### Adjusting the biaxial strain in the (0001) plane to obtain a target density of states near the Fermi level for NiRu (R-3m)

To locate the biaxial strain in the (0001) plane giving a density of states near the Fermi level of 1.354 states/eV per atom (within 0.004 states/eV per atom) for NiRu (R-3m), a series of PBEsol calculations was run in FLEUR. All crystal structures had been relaxed with r2SCAN before these calculations. The grid of settings comprised 0, +1, +2 and +3 % only.

The first run, at +1 %, gave 1.381 states/eV per atom. The result exceeded the target. With only one point available, the direction of change was unknown, and a further run at 0 % gave 1.356 states/eV per atom. The value was within the tolerance, and the search was complete after two runs.